## Determining the pressure that yields a target mean nearest-neighbour distance in HfN (NiAs type)

For HfN (NiAs type), the pressure is to be found at which the mean nearest-neighbour distance equals 2.2242 Å within 0.0020 Å. To this end, a series of calculations is performed in VASP with PBEsol. Runs were possible at 0, 5, 10 and 15 GPa only, and the discussion below is confined to these settings.

A first run is made at 0 GPa, yielding 2.2477 Å. At 10 GPa, the calculation gives 2.2234 Å. This setting was selected because the preceding value was too high and because pressure usually brings the atoms closer together. The deviation from the target is within the tolerance. The search is accordingly complete after two runs.